This section describes how I searched for the pressure at which the lattice parameter a of GaB3P2N2 (Amm2) equals 3.0502 Å within 0.0010 Å, with calculations at the PBEsol level in VASP 6.6.1. Only 0, 1.5, 3 and 4.5 GPa can be used as settings.

At 0 GPa, the first calculation yields 3.0642 Å. I found the value to be too high. As pressure usually shortens the lattice parameters, the next setting to try was 1.5 GPa, and it gave 3.0572 Å.

A linear estimate from the last two points gives about 3.0 GPa, so I chose the nearest available setting, 3 GPa. This yields 3.0502 Å. This falls within the tolerance, which ends the search after three runs.